**Worked example: searching crystals that contain cadmium for a given bulk modulus**

We are given 9 crystals that contain cadmium and need one with a bulk modulus of 77.94 GPa, to within 1.00 GPa. Candidates are calculated one by one using PBEsol in VASP. The volume per atom of each candidate is known from earlier calculations and is listed in the table below.

| candidate | volume per atom (Å³) |
|---|---|
| Mg2Cd3Ag3 (P-6m2) | 18.412 |
| Ga2CdS4 (I-4) | 22.140 |
| MgZn8CdO10 (P3m1) | 12.247 |
| Cd3PbSe4 (Pm-3m) | 23.834 |
| Mg3Zn2CdTe6 (P3m1) | 31.677 |
| Cs2CdPbBr6 (Fm-3m) | 36.525 |
| CdHg3S4 (P-43m) | 25.352 |
| LiCdAs (half-Heusler) | 20.251 |
| MgZn3CdSe5 (Imm2) | 24.234 |

Among crystals that contain cadmium, earlier results show that the bulk modulus is mostly lower where the volume per atom is larger. This rule guides the search. For Ga2CdS4, the first candidate, the result is 41.24 GPa. As the value falls short of the target, the next candidate should have a smaller volume per atom. This is MgZn8CdO10, at 12.247 Å³, which gives 137.51 GPa. Next, a linear estimate gives a volume per atom of about 18.369 Å³, and Mg2Cd3Ag3, with 18.412 Å³, is the closest candidate left. It gives 77.69 GPa. That result matches the target of 77.94 GPa, and the search stops after three runs.